# Matching a required band gap within a set of crystals that contain gallium

The aim is to find, among 11 crystals that contain gallium, one with a band gap of 0.4 eV to within 0.1 eV. I compute the band gap for one candidate at a time using HSEsol in the unnamed code. For the crystal structures, I relied on a prior relaxation performed with r2SCAN. For guidance, the table below gives the known mean atomic mass of each candidate.

```
candidate          mean atomic mass (u)
Ga2Ru (Fddd)                       80.2
YScGa6N8 (C2/m)                    41.5
YSc4GaN6 (Cmmm)                    35.2
Ga2SbAs (Pmm2)                     84.0
GaInCu2O4 (C2/m)                   47.0
GaInAu2O4 (C2/m)                   80.3
GaIn5As6 (P31m)                    91.1
Ba2GaOsO6 (Fm-3m)                  63.1
GaIn2As3 (I-4m2)                   87.4
Ga3InAsP3 (Amm2)                   61.5
Ga2BSbAs2 (P3m1)                   70.3
```

Among crystals that contain gallium, a higher mean atomic mass has mostly gone with a smaller band gap in earlier results, and I rely on this to choose among the candidates.

I start with YSc4GaN6, whose band gap comes out as 1.2 eV. With the result above the target, I move to Ga3InAsP3, whose mean atomic mass of 61.5 u is higher. The calculation gives 1.6 eV. Against expectation, Ga3InAsP3 moves the result away from the target. The mean atomic mass clearly does not tell the whole story. Since the value is too high, the next candidate should have a higher mean atomic mass. I take GaIn5As6 (91.1 u), which yields 0.4 eV. The value agrees with 0.4 eV within the tolerance, so this crystal is the answer to the search.